Crystals that contain zirconium: selection by density

Calculations with PBE in CP2K 2026.2, made for one candidate at a time, are used to identify which of 11 crystals that contain zirconium has a density of 6.400 g/cm³, within 0.200 g/cm³.

The table below gives the mean atomic mass of each candidate, which is available in advance.

```
candidate    structure  mean atomic mass (u)
ZrPbSeO2        P4/mmm                    82
BaCaZr2O6         Imm2                    46
Zr4HfN5           C2/m                    61
ZrPtSi2         Pmc2_1                    86
ZrZnCu2S4        I-42m                    51
ZrSi2Ge2C         Imm2                    51
ZrSi3Ge3C          R3m                    51
ZrCu                Cm                    77
ZrGeO4            Cmmm                    38
ZrMoS2            Pmm2                    63
Zr4Ti3TaSi8         Pm                    57
```

Earlier results for crystals that contain zirconium show that those with a higher mean atomic mass mostly have a higher density, and this guides the choice.

1. Calculation begins with ZrPtSi2, which gives 8.489 g/cm³.
2. Too high a result leads to ZrMoS2, a candidate with a lower mean atomic mass (63 u). The calculation gives 6.401 g/cm³.

Since its value falls within the tolerance, this crystal is the one sought.